# Which of the crystals of space group R3m has the wanted maximum zone-centre phonon frequency without LO shift

Search among 12 crystals of space group R3m for one with a maximum zone-centre phonon frequency without LO shift of 186 cm⁻¹, with a tolerance of 20 cm⁻¹. The maximum zone-centre phonon frequency without LO shift of each candidate is calculated in turn, with PET-MAD-S 1.6+D3(BJ) in UPET. Earlier calculations already give the volume per atom of every candidate, listed below.

| candidate | volume per atom (Å³) |
|---|---|
| ZnSnN2 | 13.4 |
| AlGaSbP | 24.1 |
| SiSnC2 | 13.1 |
| In5As3P2 | 26.9 |
| ZnHgTeSe | 28.4 |
| ZnGeN2 | 11.4 |
| SnPbSbP | 36.1 |
| InGaZnO4 | 11.5 |
| Lu2ScInN4 | 12.4 |
| ZnSiN2 | 10.3 |
| CdHg4S5 | 25.6 |
| SnPbBiP | 37.3 |

Within crystals of space group R3m, earlier results mostly pair a larger volume per atom with a lower maximum zone-centre phonon frequency without LO shift. The selection follows this.

The search starts with CdHg4S5, whose maximum zone-centre phonon frequency without LO shift comes out at 288 cm⁻¹. Too high. Next is ZnHgTeSe, which has a larger volume per atom (28.4 Å³), giving 180 cm⁻¹. Found it. This crystal meets the tolerance after two runs.